The target here is a volume per atom of 33.721 Å³ for Sr3Al2Sn2 (Immm), accepted within 0.100 Å³. Runs at different values of the biaxial strain in the (001) plane are calculated with MACE-MPA-0 in MACE 0.3.16 until one meets it. Calculations are possible at 0, +1.5, +3 and +4.5 %. Settings in between these values are not covered.

At 0 %, the first calculation gives 31.629 Å³. The next setting follows from the fact that stretching a crystal usually gives it more volume. Since the value so far is too low, the run is made at +3 %, and the result is 33.004 Å³. The last two results define a straight line that reaches the target at about +4.6 %. Since the closest setting available is +4.5 %, the next run uses it and gives 33.729 Å³. The search is complete after three runs, because this value is within the tolerance.